11 crystals that contain copper are candidates. Goal: transverse speed of sound 2.19 km/s within 0.05 km/s. The transverse speed of sound of each is computed in turn with PET-OMAD-S in UPET.

The mean atomic mass of each candidate is already known:

```
candidate	mean atomic mass (u)
CdCu2SnTeSe3 (Amm2)	90
KIn6Cu4 (P-6m2)	89
TiAlCu2 (Heusler)	50
CuAuSb2 (P-3m1)	126
ZrZnCu2 (Heusler)	71
Hf2Cu (I4/mmm)	140
CuGePS (R3m)	50
CaCu2SiTe4 (I-42m)	88
ZnGaCu (Pmmm)	66
Li2CuSb (P6_3/mmc)	50
CuIr (P4/nmm)	128
```

Guide for the choice: in earlier results on crystals that contain copper, those with a higher mean atomic mass mostly had a lower transverse speed of sound. The first candidate is CuGePS, with a transverse speed of sound of 2.86 km/s. Above target. KIn6Cu4, whose mean atomic mass is higher at 89 u, gives 1.84 km/s. By a linear estimate from the last two results, the target lies at about 76 u in mean atomic mass. Next is ZrZnCu2 (71 u): 2.03 km/s. That is too low. Next comes a crystal with a lower mean atomic mass: ZnGaCu, at 66 u. It gives 2.19 km/s. This crystal satisfies the search for 2.19 km/s. Total: four runs.